Lattice parameter a of SiC (zinc blende) and the pressure required for a given value

Which pressure gives SiC (zinc blende) a lattice parameter a of 4.312 Å, to a tolerance of 0.004 Å? Runs with PBEsol+D3(BJ) in GPAW settle the question. Calculations are available at the following settings only: 0, 5, 10 and 15 GPa.

Starting at 0 GPa, one obtains 4.340 Å. Given that pressure usually shortens the lattice parameters, a value that is too high points towards 10 GPa. The run at that setting gives 4.282 Å. A straight line through the last two runs reaches the target at about 4.8 GPa. The nearest available setting, 5 GPa, gives 4.310 Å. This falls within the tolerance of the target, so the search ends.